We looked for the biaxial strain in the (111) plane that brings the minimum direct gap of CaMgGe (half-Heusler) to 1.385 eV (tolerance 0.007 eV), calculating with r2SCAN in GPAW 26.7.0. We can carry out calculations at -3, -2, -1 and 0 %, and at no other settings.

We started at -1 %, which gives 1.438 eV. Too high, but a single run gives no direction, so we added a run at -3 %. It gives 1.338 eV. A straight line through the last two runs reaches the target at about -2.1 %. The nearest available setting is -2 %, which gives 1.389 eV. That meets the tolerance, and the search finishes after three runs.

All runs are collected in the following table, in the order in which they were performed.

```
strain (%)  minimum direct gap (eV)
-1                            1.438
-3                            1.338
-2                            1.389
```